Target: a Young's modulus of 195.3 GPa, within 5.0 GPa, among 9 crystals that contain gallium. Each candidate is calculated separately with PBE in the unnamed code. From earlier calculations, the mean nearest-neighbour distance of each candidate is already known:

| candidate | structure | mean nearest-neighbour distance (Å) |
|---|---|---|
| Mn2AlGa | Pmmm | 2.6313 |
| BaCaGa4P4 | P-3m1 | 2.5868 |
| GaInAsN | I2_12_12_1 | 2.2104 |
| Ga3InN4 | P3m1 | 1.9849 |
| MgGa2O4 | spinel | 2.0005 |
| GaIn2N3 | Cmc2_1 | 2.0734 |
| AlGa6N7 | C2/m | 2.0988 |
| GaInSbAs | I2_12_12_1 | 2.6141 |
| GaAlAs2 | P-4m2 | 2.4817 |

Earlier results for crystals that contain gallium show that those with a larger mean nearest-neighbour distance mostly have a lower Young's modulus. That guides which candidate to try.

1. The first run is for GaInSbAs: 66.5 GPa.
2. Too low. Going to a smaller mean nearest-neighbour distance, I picked GaInAsN (2.2104 Å), which gives 102.1 GPa.
3. The result is below the target, so the next candidate should have a smaller mean nearest-neighbour distance. Ga3InN4 has 1.9849 Å and comes out at 212.6 GPa.
4. A linear estimate from the two most recent results suggests a mean nearest-neighbour distance of approximately 2.0202 Å. The nearest remaining candidate is MgGa2O4, with 2.0005 Å, which yields 196.4 GPa.

This crystal fits the target of 195.3 GPa. The search ends here.